Among 15 crystals of space group Pmmm, we calculate the density of states near the Fermi level of one candidate at a time with WC in SIESTA 5.4.2, looking for one within 0.04 states/eV per atom of 0.80 states/eV per atom. For the geometry, an earlier relaxation with PBE was used. To guide the search, the mean atomic mass of each candidate is listed below:

| candidate | mean atomic mass (u) |
|---|---|
| LiLaPbP2 | 83.0 |
| MnRu3 | 89.5 |
| LiLaMgP2 | 46.4 |
| Ti3VSi4 | 38.4 |
| FeNiPdPt | 104.0 |
| MnNi2Pt | 91.9 |
| FeNi2Pt | 92.1 |
| CoNi2Pt | 92.8 |
| Ti2NbRu4Mo | 86.1 |
| LiLaSnP2 | 65.3 |
| Fe2NiPt | 91.4 |
| LiLaGeP2 | 56.1 |
| CuPt3 | 162.2 |
| MnNi3 | 57.8 |
| FeCoNiRe | 89.9 |

The choice is guided by a pattern seen earlier in crystals of space group Pmmm. Those whose mean atomic mass is higher mostly have a higher density of states near the Fermi level.

CuPt3 goes first, and its density of states near the Fermi level comes out at 1.39 states/eV per atom.

The result is above the target, so we turn to a crystal with a lower mean atomic mass, namely FeNiPdPt (104.0 u), which gives 0.80 states/eV per atom.

So this is the crystal we set out to find, and it took two runs to get there.